Among 16 films with (001) faces that contain oxygen we look for a crystal whose ionisation energy is 6.44 eV to within 0.10 eV. Each candidate is calculated separately with r2SCAN, using VASP. Earlier calculations have already determined the mean nearest-neighbour distance of each candidate. These values are listed here.

| candidate | crystal structure | film | mean nearest-neighbour distance (Å) |
|---|---|---|---|
| Ta2O5(001) | C2/c | 10.7 Å | 1.86 |
| Ag2CO3(001) | P2_1/m | 9.8 Å | 1.57 |
| LaLuO3(001) | P2_1/m | 13.3 Å | 2.23 |
| ScNbO4(001) | P2/c | 7.6 Å | 1.92 |
| TiO2(001) | Pnma | 9.0 Å | 1.85 |
| SrZrO3(001) | Pnma | 11.5 Å | 2.12 |
| CdO(001) | rock salt | 4.7 Å | 2.35 |
| AgReO4(001) | I4_1/a | 11.6 Å | 1.87 |
| HfTiO4(001) | C2/m | 12.9 Å | 1.90 |
| TaNO(001) | P2_1/c | 5.2 Å | 1.92 |
| BiPO4(001) | Cmcm | 14.4 Å | 1.67 |
| CaTiO3(001) | Pnma | 10.7 Å | 1.96 |
| Al4GeO8(001) | C2/m | 7.6 Å | 1.78 |
| ScTaO4(001) | P2_1 | 15.4 Å | 2.00 |
| SiGeO4(001) | P-42_1m | 16.7 Å | 1.79 |
| NaSbO2(001) | C2/c | 10.9 Å | 2.05 |

For films with (001) faces that contain oxygen, earlier results suggest that a larger mean nearest-neighbour distance usually comes with a lower ionisation energy, so the choice follows that trend.

The search begins with AgReO4(001), and the result is 7.34 eV.

The result is above the target. The next candidate should have a larger mean nearest-neighbour distance, and NaSbO2(001) (mean nearest-neighbour distance 2.05 Å) gives 4.93 eV.

The value is too low. Moving to a smaller mean nearest-neighbour distance, we calculate HfTiO4(001), whose mean nearest-neighbour distance is 1.90 Å, and obtain 7.00 eV.

The value is too high. Moving to a larger mean nearest-neighbour distance, we calculate ScTaO4(001), whose mean nearest-neighbour distance is 2.00 Å, and obtain 4.62 eV.

The result is below the target. The next candidate should have a smaller mean nearest-neighbour distance, and ScNbO4(001) (mean nearest-neighbour distance 1.92 Å) gives 6.77 eV.

Since the value exceeds the target, we turn to a crystal with a larger mean nearest-neighbour distance, CaTiO3(001) (1.96 Å). Its result is 6.40 eV.

With a result this close to 6.44 eV, this crystal is the one looked for, and the search is complete.